# Strain along [001] under uniaxial stress as a control parameter for the maximum zone-centre phonon frequency without LO shift of Ge (diamond)

Calculations with PBE in VASP are used to locate the strain along [001] under uniaxial stress at which Ge (diamond) has a maximum zone-centre phonon frequency without LO shift of 269.59 cm⁻¹, within 0.50 cm⁻¹. Calculations are available only at -2, -1, 0, +1 and +2 %.

A first calculation at 0 % yields 273.30 cm⁻¹. The result lies above the target. To find out which way to move, a second run is made at -2 %, giving 279.50 cm⁻¹. A linear estimate from the last two runs places the target near +1.2 %. The closest setting that can be used is +1 %, and it yields 271.64 cm⁻¹. From a linear estimate through the last two points, the target lies at about +1.8 %. The next run therefore uses +2 % and gives 269.90 cm⁻¹. This lies within the tolerance, and the search ends after four runs.